We sought the strain along [010] under uniaxial stress at which the product of resistivity and mean free path of TiSi2 (Fddd) reaches 12.109 ×10⁻¹⁶ Ω m², within 0.006 ×10⁻¹⁶ Ω m², using PBEsol calculations in the unnamed plane-wave code. Runs are available at -1.5, -0.75, 0, +0.75 and +1.5 % and at no other settings.

At 0 %, the calculated value is 12.086 ×10⁻¹⁶ Ω m².

Since the first value is below the target and its dependence on the setting is not yet known, a second run at +0.75 % was made. The result is 12.111 ×10⁻¹⁶ Ω m². This meets the target within the tolerance, and the search is therefore complete.